We want a crystal with a band gap of 2.639 eV, to within 0.090 eV, from a list of 11 crystals that contain sulfur. The calculations, with HSE06@PBE in GPAW, go one candidate at a time. These calculations start from structures that had already been relaxed, using PBEsol rather than the method applied here. The mean atomic mass of every candidate is already known and is listed in the table below.

| candidate | mean atomic mass (u) |
|---|---|
| SrAgSF (P4/nmm) | 62 |
| In2S3 (P6_1) | 65 |
| GePb2Te2S (P3m1) | 129 |
| Sn4TeS7 (R3m) | 69 |
| MgS (zinc blende) | 28 |
| BaAg2GeS4 (I-42m) | 69 |
| MgZnCd2S4 (Cm) | 55 |
| Cd5PbTeSe3S2 (Cm) | 100 |
| Ca3MgS4 (Pm-3m) | 34 |
| Mg3HgSe2S2 (Cmm2) | 62 |
| Zn2Pb2Te2SeS (P3m1) | 114 |

Among crystals that contain sulfur, a higher mean atomic mass has mostly gone together with a smaller band gap in earlier results, and the search makes use of this. Starting with Sn4TeS7, we find a band gap of 0.829 eV. This is too low, so the next candidate should have a lower mean atomic mass: MgS, with 28 u. It gives 4.498 eV. A straight line through the last two results puts the target at a mean atomic mass of about 49 u. Of the candidates left, MgZnCd2S4 comes nearest (55 u), and it gives 2.714 eV. That result lies within the tolerance, which makes this crystal the one being sought. The search ends after three runs.